Target mean nearest-neighbour distance for Sn2TeSe (R-3m): scan of pressure

The mean nearest-neighbour distance of Sn2TeSe (R-3m) is to reach 3.0428 Å within 0.0050 Å. The pressure needed is found by calculations with PBE in GPAW 26.7.0. Calculations can be run at 0, 1.5, 3 and 6 GPa and at no other settings.

First run at 0 GPa gives 3.0769 Å.
The value so far is too high. Since pressure usually brings the atoms closer together, the next setting is 3 GPa, which gives 3.0159 Å.
The last two runs, joined by a straight line, put the target near 1.7 GPa. At 1.5 GPa, the closest setting available: 3.0444 Å.
The search is complete after three runs, as this result lies within tolerance.